At which pressure does the change in volume per atom of RuB4 (Pnnm) reach -1.966 %, within 0.100 %? MACE-MPA-0 calculations in MACE 0.3.16 answer this. Runs are possible at 2, 4, 6 and 8 GPa, and at no other setting.

We start at 8 GPa and obtain -2.658 %. The first run uses the extreme setting and gives a value that is too low. Only settings on one side remain, so the search moves to 6 GPa, which gives -2.031 %. This meets the target: at 6 GPa, the value is -2.031 %, close enough to -1.966 % after two runs.